The task is to determine the biaxial strain in the (110) plane at which the density of RuO2 (rutile) reaches 7.17 g/cm³, within 0.01 g/cm³. This is addressed by calculations with AM05 in VASP 6.6.1. Calculations are available only at the following settings: -0.5, 0, +0.5 and +1 %.

At +1 %, the initial run gives 7.07 g/cm³.

At this stage the result is too low. It is known that stretching a crystal usually lowers its density. The search therefore moves to 0 %, where the value is 7.17 g/cm³.

The result is close enough to the target, and the search stops after two runs.